# Selecting from crystals of three elements by maximum zone-centre phonon frequency without LO shift

We now ask which of 14 crystals of three elements has a maximum zone-centre phonon frequency without LO shift of 467 cm⁻¹, within 30 cm⁻¹, calculating the maximum zone-centre phonon frequency without LO shift for one candidate at a time with PBE in Quantum ESPRESSO. Earlier calculations provide the volume per atom for each of the candidates, and we collect these values in the table that follows.

```json
[
  {"candidate": "Y3InN4", "structure": "C2/m", "volume per atom (Å³)": 14.351},
  {"candidate": "MgHgF4", "structure": "Cmmm", "volume per atom (Å³)": 14.443},
  {"candidate": "K8SeS3", "structure": "Pm-3m", "volume per atom (Å³)": 35.248},
  {"candidate": "LiInTe2", "structure": "P-4m2", "volume per atom (Å³)": 33.744},
  {"candidate": "ScAlN2", "structure": "R-3m", "volume per atom (Å³)": 9.989},
  {"candidate": "La2Se2S", "structure": "P-6m2", "volume per atom (Å³)": 35.215},
  {"candidate": "AuPdSn", "structure": "I4/mmm", "volume per atom (Å³)": 19.517},
  {"candidate": "LiIO3", "structure": "P6_3", "volume per atom (Å³)": 13.985},
  {"candidate": "Si5SnC6", "structure": "P31m", "volume per atom (Å³)": 11.316},
  {"candidate": "SiGe3O8", "structure": "Cmmm", "volume per atom (Å³)": 9.309},
  {"candidate": "CsLiI2", "structure": "P-3m1", "volume per atom (Å³)": 41.094},
  {"candidate": "MgZnSe2", "structure": "R-3m", "volume per atom (Å³)": 20.099},
  {"candidate": "LiBeBi", "structure": "P4/nmm", "volume per atom (Å³)": 19.181},
  {"candidate": "KSrBr3", "structure": "P4/mbm", "volume per atom (Å³)": 39.811}
]
```

Earlier results for crystals of three elements show that those with a larger volume per atom mostly have a lower maximum zone-centre phonon frequency without LO shift, and this guides our choice among the candidates.

Our first choice is Si5SnC6, for which we obtain 849 cm⁻¹.

As the last result is too high, we pick LiInTe2, whose volume per atom of 33.744 Å³ is larger, and find 316 cm⁻¹.

As the last result is too low, we pick MgZnSe2, whose volume per atom of 20.099 Å³ is smaller, and find 261 cm⁻¹.

Against the rule of thumb, the result for MgZnSe2 moved away from the target, so the volume per atom alone does not settle the matter. We proceed with the next step. Since the value is too low, the search turns to a smaller volume per atom, choosing LiIO3 (13.985 Å³). It gives 769 cm⁻¹.

The straight line through the two most recent results reaches the target at a volume per atom of about 17.620 Å³. Choosing the nearest remaining crystal, LiBeBi with 19.181 Å³, we find 451 cm⁻¹.

With this result inside the tolerance, we have found the crystal we were looking for.